The task is to find which of 14 films with (010) faces comes to an ionisation energy of 7.4 eV, allowing 0.1 eV. The candidates are calculated with PBEsol in Quantum ESPRESSO, one at a time. For the relaxation of the crystal structures, PBE was used, a different method from the one behind these values.

For each candidate, the band gap has been calculated before, and the values are given in the table below.

```
candidate         crystal structure                    film  band gap (eV)
Ge2TeS(010)                      Cm                  16.1 Å          0.826
GaInN2(010)                  Pmc2_1                  11.8 Å          0.485
MgSiAs2(010)                 Pna2_1                  12.6 Å          1.318
La2YSc2InN6(010)                  –  7 Å, La at the surface          0.424
LiSbSe2(010)                     Cm                  11.4 Å          0.617
SiGeO4(010)                P2_12_12                   9.4 Å          3.109
RbAlO2(010)                  Pna2_1                   4.0 Å          2.230
AlGaInP3(010)                  Imm2                   8.0 Å          1.202
Cd3Te2Se(010)                  Imm2                   6.9 Å          1.426
B2AsN(010)                       Cm                   8.4 Å          0.811
Sc2AlN3(010)                   Immm                   8.9 Å          0.609
ZrO2(010)                         –  8 Å, Zr at the surface          2.153
Zr2SnO6(010)                      –  8 Å, Sn at the surface          1.658
Al2O3(010)                     Pnnm                  19.4 Å          3.166
```

The choice of candidates was guided by a trend seen in earlier results for films with (010) faces: those with a larger band gap mostly have a higher ionisation energy.

The first calculation is for GaInN2(010) and gives 5.2 eV. This is too low, so the next candidate has a larger band gap: ZrO2(010), with 2.153 eV. It gives 3.7 eV. With ZrO2(010), the value moved away from the target instead of closer, which shows that the band gap does not decide everything. The search therefore continues. Since the result is below the target, a crystal with a larger band gap is chosen next. This is Al2O3(010), whose band gap is 3.166 eV, and it gives 7.4 eV. With this value inside the tolerance, this crystal is the one that was looked for.